Which share of S replaced by Se gives YS (rock salt) a longitudinal speed of sound of 4.93 km/s, within 0.04 km/s? Runs with PBEsol in VASP are used to find it. Runs are available only at 0, 25, 50 and 75 %.

The first run, at 50 %, gives 5.18 km/s.

The value is above the target. The direction is not yet known. A second run at 0 % gives 5.82 km/s.

A straight line through the last two runs reaches the target at about 70 %. The nearest available setting is 75 %. It gives 4.93 km/s.

This value lies close enough to the target of 4.93 km/s. The search is complete.